## Setting the net spin moment per atom of NiH (rock salt) by share of Ni replaced by Co

The aim here is to find the share of Ni replaced by Co at which NiH (rock salt) has a net spin moment per atom of 0.54 μB, give or take 0.02 μB. Each run uses vdW-DF-cx in SIESTA. Before these calculations, the crystal structures were relaxed with PBEsol. For this, the options are 25, 50, 75 and 100 %, with nothing outside that list.

Run one is at 75 % and comes out at 0.42 μB. Since the result is below the target and one run cannot show the way, the next run is at 100 %. It comes out at 0.55 μB. This result is within tolerance, and the search is done. To hit 0.54 μB exactly, interpolation between the runs suggests about 98.1 %.